At which biaxial strain in the (0001) plane does the density of KCrS2 (R-3m) reach 3.447 g/cm³, to within 0.008 g/cm³? Calculations with PBEsol in GPAW answer this. No setting other than -3.6, -2.4, -1.2 and 0 % can be run.

At 0 %, the first calculation gives 3.285 g/cm³. The value so far is too low. Since stretching a crystal usually lowers its density, the next setting is -1.2 %, on the side this points to. It gives 3.338 g/cm³.

On a linear estimate the target lies at about -3.7 %. The nearest setting that can be used is -3.6 %. It gives 3.448 g/cm³. The result is within the tolerance. The search is complete after three runs.